The question is which biaxial strain in its plane gives SrZrTe6 (single layer) a density of states near the Fermi level of 0.385 states/eV per atom, allowing a deviation of 0.005 states/eV per atom. I answer it with GPAW 26.7.0, at the PBEsol level. For this question I am restricted to runs at 0, +1.2, +2.4 and +3.6 %.

I start at +2.4 % and obtain 0.449 states/eV per atom.

Too high. To find the direction I need a second point, and at 0 % I obtain 0.386 states/eV per atom.

This meets the target of 0.385 states/eV per atom within the tolerance, so no further run is needed.